The question: at which pressure does the maximum zone-centre phonon frequency without LO shift of HfNiSi (half-Heusler) reach 325.97 cm⁻¹, within 2.00 cm⁻¹? Calculations with PBE in CP2K answer it. Runs are available only at 0, 4, 8 and 16 GPa.

The search starts at 0 GPa, which gives 299.75 cm⁻¹. The search starts at the edge of the range of settings. That first value is already too low. So every remaining candidate lies on one side. Next comes 4 GPa. The result is 312.94 cm⁻¹. Draw a straight line through the last two results. It meets the target near 8.0 GPa. We run the nearest setting, 8 GPa, and get 325.05 cm⁻¹. This falls within the tolerance. No further runs are needed.